**Setting share of O replaced by N so that Ti2O (CdI2 type) has the wanted lattice parameter c**

Question: at which share of O replaced by N does the lattice parameter c of Ti2O (CdI2 type) reach 4.778 Å, within 0.002 Å? Answered with HSE06 calculations in the unnamed plane-wave code. Calculations can be done at 0, 5.56, 11.11 and 25 % only.

At 5.56 % the calculation gives 4.783 Å. The value is above the target, and the direction is not yet known. Second run at 25 % gives 4.753 Å.

From a linear estimate, the target lies at about 8.8 %. Running the nearest setting, 11.11 %: 4.774 Å. The target of 4.778 Å falls between the results of two adjacent settings, 5.56 % and 11.11 %. Both miss the tolerance, so the search stops without a match. The best available is 11.11 % at 4.774 Å. A linear estimate places the target at about 8.6 %.

The full set of runs follows, in order of execution.

```
share replaced (%)  c (Å)
5.56                4.783
25                  4.753
11.11               4.774
```